In this section I look among 13 crystals that contain nitrogen for one whose mean nearest-neighbour distance is 2.200 Å, to within 0.010 Å. Each candidate was calculated in turn with PBE, using CP2K 2026.2.

The table below gives the mean atomic mass of every candidate, which was known before the search began.

| candidate | structure | mean atomic mass (u) |
|---|---|---|
| AlGa5P3N3 | Cm | 42.5 |
| GaInN2 | I-42d | 53.1 |
| Sc2Al3InN6 | C2/m | 30.8 |
| Hf2TiCN2 | I4/mmm | 74.1 |
| ZrNbCrN3 | Imm2 | 46.4 |
| Ti2NbCN2 | Immm | 38.1 |
| ZrHf2C2N | P-3m1 | 81.0 |
| HfW5N6 | P-6m2 | 98.5 |
| CoN | zinc blende | 36.5 |
| YAl2InN4 | P2/m | 39.2 |
| GaInN2 | Pna2_1 | 53.1 |
| TiSnN2 | R-3m | 48.6 |
| Zr2TeN | Pmm2 | 81.0 |

In earlier results for crystals that contain nitrogen, the mean atomic mass and the mean nearest-neighbour distance have mostly risen together, a higher mean atomic mass going with a larger mean nearest-neighbour distance. I follow this trend in picking the next candidate. For YAl2InN4, the first candidate, I obtain 2.156 Å. Since the value falls short of the target, the next candidate should have a higher mean atomic mass. I chose ZrNbCrN3 (46.4 u) and obtained 2.153 Å. The result for ZrNbCrN3 moved away from the target, contrary to the rule of thumb, so the mean atomic mass is evidently not all that matters. I continue the search nonetheless. Since the value falls short of the target, the next candidate should have a higher mean atomic mass. I chose GaInN2 (I-42d) (53.1 u) and obtained 2.039 Å. Contrary to expectation, GaInN2 (I-42d) moves the result away from the target. The mean atomic mass is thus only a partial guide, but I keep to the search. As the value is too low, I went on to Hf2TiCN2, whose mean atomic mass of 74.1 u is higher. The calculation gives 2.201 Å. I thus arrive at Hf2TiCN2, whose value of 2.201 Å meets the target of 2.200 Å.